Candidates from elemental crystals with a prescribed shear modulus

This section describes a search among 11 elemental crystals for a shear modulus of 215.22 GPa (tolerance 8.00 GPa). Candidates were calculated sequentially with SCAN in VASP. Earlier calculations provide the volume per atom for every candidate. These values are collected in the following table.

| candidate | volume per atom (Å³) |
|---|---|
| Si (P6_3/mmc) | 19.989 |
| Sn (diamond) | 35.244 |
| Fe (fcc) | 9.838 |
| Ni (fcc) | 10.334 |
| Ag (bcc) | 17.108 |
| Zr (fcc) | 23.198 |
| Ir (fcc) | 13.582 |
| Fe (bcc) | 11.490 |
| W (bcc) | 15.672 |
| Mo (bcc) | 15.599 |
| Au (fcc) | 17.080 |

Earlier results for elemental crystals show that those with a larger volume per atom mostly have a lower shear modulus, and this trend was used to guide the choice of candidates.

We began with W, obtaining a shear modulus of 158.51 GPa. The result is under the target, so we moved to Fe (bcc), a crystal with a smaller volume per atom (11.490 Å³). Its value is 24.04 GPa. The calculation for Fe (bcc) runs counter to the rule of thumb, indicating that factors other than the volume per atom also play a role. As the result falls short of the target, we turned to Fe (fcc), whose volume per atom is smaller (9.838 Å³). The calculated value is 210.31 GPa. The search thus ends with this crystal, whose value agrees with the target of 215.22 GPa within the tolerance.